Choosing one of the films with (010) faces by its electron affinity

My aim was to find a crystal among 11 films with (010) faces with an electron affinity of 4.532 eV, allowing a deviation of 0.090 eV. Each candidate was calculated separately with PBEsol in the unnamed plane-wave code.

Earlier calculations give the band gap for every candidate. I list them below.

| candidate | crystal structure | film | band gap (eV) |
|---|---|---|---|
| Cs2CuAuO2(010) | C2/m | 5.8 Å | 0.917 |
| Sc4AlInN6(010) | C2/m | 14.0 Å | 0.526 |
| PdPtTe4(010) | P2_1/c | 6.8 Å | 0.216 |
| MgZnCdO3(010) | Cm | 5.0 Å | 1.490 |
| AlGa4As4P(010) | Cm | 6.0 Å | 0.186 |
| Ge7C(010) | Cm | 3.8 Å | 0.636 |
| Mg2TaN3(010) | C2/m | 13.9 Å | 0.255 |
| AlGaIn3P5(010) | Cm | 4.0 Å | 1.846 |
| AlGaIn2As4(010) | Cm | 10.4 Å | 0.767 |
| VTlO3(010) | Pbcm | 11.0 Å | 2.709 |
| SrSnS2(010) | P2_1/c | 11.7 Å | 1.382 |

My choice was guided by a trend in earlier results for films with (010) faces: those with a larger band gap mostly have a smaller electron affinity.

I began the search with SrSnS2(010) and obtained 2.443 eV. To bring the result up, I went to AlGa4As4P(010), which has a smaller band gap (0.186 eV). Its result was 4.975 eV. A linear estimate from the last two results pointed to a band gap of about 0.395 eV. I picked Sc4AlInN6(010), with 0.526 eV, as the closest remaining crystal and obtained 2.939 eV. Using the last two results for a linear estimate, I expected the target at a band gap of about 0.260 eV. Among the remaining crystals, Mg2TaN3(010) with 0.255 eV was the nearest, and its result was 4.347 eV. The straight line through the two most recent results meets the target at a band gap of about 0.219 eV. The nearest candidate still left was PdPtTe4(010) (0.216 eV), which gave 4.678 eV. In the end, the search gave no crystal in the range I needed. My results and the search rule placed the wanted band gap between 0.216 eV and 0.255 eV, and none of the candidates still open to me has a value there. The nearest result I obtained belongs to PdPtTe4(010), with 4.678 eV.